To find a crystal with a shear modulus of 67 GPa, within 1 GPa, among 12 crystals that contain copper, we calculate the shear modulus of the candidates one by one, with EAM in LAMMPS. Before choosing, we list the volume per atom of each candidate, which earlier calculations have already provided.

```json
[
  {"candidate": "Al2Cu5Pt (R-3m)", "volume per atom (Å³)": 12.896},
  {"candidate": "ZrTiCu2 (P4mm)", "volume per atom (Å³)": 15.343},
  {"candidate": "Co3NiCu5Pt (P4mm)", "volume per atom (Å³)": 11.676},
  {"candidate": "CoCuPd (P-3m1)", "volume per atom (Å³)": 12.841},
  {"candidate": "CoCuPt2 (P2/m)", "volume per atom (Å³)": 12.862},
  {"candidate": "Co2NiCu (R3m)", "volume per atom (Å³)": 11.239},
  {"candidate": "CoCuPdPt (Pmmm)", "volume per atom (Å³)": 12.949},
  {"candidate": "CoCu (P4/nmm)", "volume per atom (Å³)": 11.515},
  {"candidate": "Co2NiCu3 (P-3m1)", "volume per atom (Å³)": 11.439},
  {"candidate": "NiCu7 (C2/m)", "volume per atom (Å³)": 11.770},
  {"candidate": "CoCu2 (CdI2 type)", "volume per atom (Å³)": 11.595},
  {"candidate": "CoNiCu2 (P3m1)", "volume per atom (Å³)": 11.523}
]
```

For crystals that contain copper, earlier results suggest that where the volume per atom is larger, the shear modulus is mostly lower. That points us toward the next candidate.

Our first choice is Al2Cu5Pt. The result is 26 GPa.

We are below the target, so we move to a smaller volume per atom and take Co2NiCu (11.239 Å³). The result is 68 GPa.

With this crystal the target of 67 GPa is met, and the search ends after two runs.